The aim was to find the share of P replaced by As that brings the density of Ca2PI (R-3m) to 3.88 g/cm³, within a tolerance of 0.02 g/cm³, on the basis of LDA calculations carried out in CP2K. Runs can be carried out only at 0, 33.3, 66.7 and 100 %, with no intermediate settings.

We began at 33.3 %, which yields 3.73 g/cm³. As the value falls short of the target and one run alone gives no indication of direction, we tried 66.7 % next and obtained 3.89 g/cm³. Since this is within the tolerance, the search is complete after two runs. Interpolated between the runs, the setting giving precisely 3.88 g/cm³ lies at about 64.6 %.